Among 13 crystals of space group Imm2, we look for one whose mean nearest-neighbour distance is 2.506 Å, allowing 0.050 Å. Each candidate's mean nearest-neighbour distance is calculated in turn using LDA in CP2K. What we know beforehand is the mean atomic mass of every candidate, listed here:

| candidate | mean atomic mass (u) |
|---|---|
| GaIn4SbAs4 | 95.05 |
| GaIn4Sb4As | 109.10 |
| Bi3N5 | 87.12 |
| InB3N4 | 25.41 |
| ZnCdHgTe3 | 126.86 |
| Sc3AlN4 | 27.23 |
| Mg3Se2S | 43.82 |
| Si3C2 | 21.66 |
| ZnCdHgSe3 | 102.55 |
| Hg5Te4S | 154.54 |
| ZnCdHgS3 | 79.09 |
| GaB7PN7 | 17.15 |
| ZnHg2Te3 | 141.56 |

Earlier results for crystals of space group Imm2 show that those with a higher mean atomic mass mostly have a larger mean nearest-neighbour distance, and we use this to guide the choice of the next candidate. The search starts with ZnHg2Te3, for which the result is 2.676 Å. The result is too high, so we pick GaIn4Sb4As, which has a lower mean atomic mass of 109.10 u. Its calculation gives 2.674 Å. Since the result is above the target, we turn to a crystal with a lower mean atomic mass, namely Bi3N5 (87.12 u). It gives 2.200 Å. Taking the last two results as points on a straight line places the target at a mean atomic mass near 101.31 u. With 102.55 u, ZnCdHgSe3 is the nearest remaining candidate. It gives 2.528 Å. That is the answer: ZnCdHgSe3, with a value of 2.528 Å, meets the target of 2.506 Å, found after four runs.